Problem: at which share of Hg replaced by Cd does the longitudinal speed of sound of HgS (zinc blende) reach 4.94 km/s, within 0.06 km/s? We answer this with Stillinger-Weber calculations in LAMMPS. Calculations are available only at the following settings: 0, 25, 50, 75 and 100 %.

To start, we try 50 %, which gives 4.15 km/s. This is too low. With one point we cannot tell which way to go, so a second run is made at 0 %. It gives 3.62 km/s.

The value moved away from the target. Going to the other side, to 75 %, yields 4.49 km/s. That step went the right way but not far enough, so the next run is at 100 %, further on. It gives 4.91 km/s. We have reached the target of 4.94 km/s within the tolerance, so we stop.

Each run described so far appears in the following table, in order of execution.

```
share replaced (%),longitudinal speed of sound (km/s)
50,4.15
0,3.62
75,4.49
100,4.91
```